Here the target is a band gap of 4.43 eV for LaYAl2O6 (I-42m), within 0.01 eV, and the quantity we vary is the strain along [001] under uniaxial stress. Calculations are done with r2SCAN in the unnamed code. Keep in mind that calculations are available only at -4.5, -3, -1.5 and 0 %, so the answer has to be one of these settings.

A first run at -3 % gives 4.35 eV. The value is below the target. With only one point we cannot yet tell the direction, so we try -1.5 %, which gives 4.27 eV. From the last two runs, a linear estimate gives roughly -4.5 %. The closest available choice is -4.5 %, where we find 4.44 eV. This meets the target of 4.43 eV within the tolerance, so no further runs are needed.